Screening crystals that contain lead for a target shear modulus

Which of these 10 crystals that contain lead has a shear modulus of 37.08 GPa, within 0.90 GPa? We calculate the shear modulus one candidate at a time, using PBE in the unnamed code. Mean nearest-neighbour distance for each candidate, known from earlier calculations:

| candidate | structure | mean nearest-neighbour distance (Å) |
|---|---|---|
| Si2Ge3Pb | Cm | 2.4736 |
| CdSnPb4Te6 | P-3m1 | 3.2103 |
| ZnPbSeS | R3m | 2.5045 |
| WPb2 | P6_422 | 2.9943 |
| Lu3PbS4 | Pm-3m | 2.7775 |
| Si5Sn2Pb | Cm | 2.5089 |
| Ba2TiPbO6 | P4mm | 2.1529 |
| CdPb2Te2Se | P-3m1 | 3.0919 |
| ZnPb | CsCl type | 3.1697 |
| PbF2 | fluorite | 2.5984 |

For crystals that contain lead, earlier results show a trend: those with a larger mean nearest-neighbour distance mostly have a lower shear modulus. The search uses this.

We start with Ba2TiPbO6. Result: 63.53 GPa. Too high. We choose Lu3PbS4, with a larger mean nearest-neighbour distance of 2.7775 Å. It gives 37.21 GPa. That matches the target of 37.08 GPa. This is the crystal sought.